# Target shear modulus search across crystals of space group P-62m

We go through 12 crystals of space group P-62m one at a time, computing the shear modulus with PET-OMat-S in UPET, until one lands within 3.0 GPa of 94.8 GPa.

The mean nearest-neighbour distances of the candidates come from earlier calculations and are listed below.

```
candidate    mean nearest-neighbour distance (Å)
Ta3NbW2C6                                 2.2351
Ca3Ag3SbAs2                               2.9007
RuWSi                                     2.4465
Zr3Ti3SiGe2                               2.6899
Hf6Sn2B                                   2.7590
YMgPt                                     2.8525
Mg10ZnPb                                  3.1112
VNiSi                                     2.3630
Ti6Sn2B                                   2.5556
VPdSi                                     2.4769
Ti12Si4BC                                 2.4813
Mn3Co3AsP2                                2.3029
```

For crystals of space group P-62m, earlier results link a larger mean nearest-neighbour distance to a lower shear modulus in most cases. That guides which candidate comes next.

First candidate: Zr3Ti3SiGe2. Its shear modulus comes out at 68.5 GPa. Below target, so a smaller mean nearest-neighbour distance is next: Ti6Sn2B (2.5556 Å) gives 67.1 GPa. The value for Ti6Sn2B drifts away from the target. The mean nearest-neighbour distance guides the search only in part, and we proceed. Since the value is too low, we try VNiSi, which has a smaller mean nearest-neighbour distance (2.3630 Å). Result: 97.5 GPa. This is the crystal we want, and the search ends.